### Finding a crystal of chosen effective hole mass among crystals that contain selenium

The aim is to find, among 10 crystals that contain selenium, one with an effective hole mass of 0.291 mₑ, to within 0.020 mₑ. The effective hole mass is calculated with PBEsol in VASP, one candidate at a time.

Earlier calculations supply the minimum direct gap for the candidates, tabulated here.

```json
[
  {"candidate": "Cd5SeS4", "structure": "Cm", "minimum direct gap (eV)": 0.835},
  {"candidate": "KNaSe", "structure": "P4/nmm", "minimum direct gap (eV)": 2.143},
  {"candidate": "Be2TeSe", "structure": "I-42d", "minimum direct gap (eV)": 2.038},
  {"candidate": "AlCuSeS", "structure": "P-4", "minimum direct gap (eV)": 1.376},
  {"candidate": "Ga4Te3Se3", "structure": "C2", "minimum direct gap (eV)": 0.520},
  {"candidate": "Ca3SeO2", "structure": "I4/mmm", "minimum direct gap (eV)": 2.193},
  {"candidate": "LiSbSe2", "structure": "P3m1", "minimum direct gap (eV)": 0.378},
  {"candidate": "NaLiAl2Se4", "structure": "C222_1", "minimum direct gap (eV)": 2.524},
  {"candidate": "MgCdTeSe", "structure": "Pmm2", "minimum direct gap (eV)": 1.149},
  {"candidate": "Be3CdSeS3", "structure": "P3m1", "minimum direct gap (eV)": 2.083}
]
```

Earlier results suggest that, within crystals that contain selenium, the effective hole mass is mostly larger where the minimum direct gap is larger. This informs the next choice. The first candidate is Be2TeSe, with an effective hole mass of 0.392 mₑ. Too high, so the search moves to a smaller minimum direct gap and takes AlCuSeS, with 1.376 eV. The result is 0.523 mₑ. The result for AlCuSeS moved away from the target, against the rule of thumb, so the minimum direct gap is not all that counts. The search continues. As the value is above the target, MgCdTeSe is chosen next for its smaller minimum direct gap of 1.149 eV. It yields 0.293 mₑ. The search ends with this crystal, which meets the target after three runs.